Selection of a crystal with a target change in volume per atom from point defects in crystals that contain arsenic

Among 12 point defects in crystals that contain arsenic, the one with a change in volume per atom of −1.3 %, within 0.1 %, is sought. The change in volume per atom is calculated with PET-OMat-S in UPET 0.3.1 for one candidate at a time. Values of distance to the site's neighbours from earlier calculations are given for each candidate in the following table.

| candidate | crystal structure | defect | mean distance to neighbours (Å) |
|---|---|---|---|
| Zn2Sn2Sb3As | C2 | Te-doped, cell of 32 atoms | 2.89 |
| CuAsS | Pnma | 12.5% P | 2.32 |
| Ga3SbAs2 | P3m1 | Ge-doped, cell of 24 atoms | 2.45 |
| Al5Ga2Sb2As5 | R3m | Be-doped, cell of 42 atoms | 2.39 |
| AlAs | NiAs type | Si-doped, cell of 72 atoms | 2.62 |
| Al3Ga4As7 | R3m | Sn-doped, cell of 42 atoms | 2.60 |
| In4Sb3As | P3m1 | Sn-doped, cell of 32 atoms | 2.84 |
| Ga3In2Sb4As | Cm | 25% Ge | 2.67 |
| LaAsO4 | I4_1/a | P-doped, cell of 60 atoms | 1.57 |
| In7As5P2 | R3m | 6.67% Ge | 2.64 |
| Al2Ga2As3P | P-4m2 | Pb-doped, +0.5% biaxial strain in the (001) plane, cell of 32 atoms | 2.71 |
| SrCaAsI | Pmm2 | 12.5% Ag, +1% biaxial strain in the (001) plane | 2.52 |

Among point defects in crystals that contain arsenic, earlier results show that the change in volume per atom is mostly larger where the distance to the site's neighbours is larger. The candidates are chosen with this in mind.

The search starts with In7As5P2 with 6.67% Ge, which gives 0.1 %. The last result exceeds the target. A candidate with a smaller distance to the site's neighbours is therefore calculated: CuAsS with 12.5% P (2.32 Å), which yields −1.3 %. The target is thereby met within the tolerance, and this crystal is taken as the one looked for.